The aim is to find the strain along [001] under uniaxial stress at which the mean nearest-neighbour distance of ScAuSn (half-Heusler) reaches 2.789 Å, within 0.001 Å. Calculations with PBEsol in SIESTA answer this. Calculations could be carried out at -1.5, 0, +1.5 and +3 % and at no other settings.

At 0 %, the calculation yields 2.785 Å. The value obtained so far is too low. Since stretching a crystal usually moves its atoms apart, the search moves to +1.5 %. This run gives 2.789 Å. The result falls within the tolerance. In total, the search took two runs.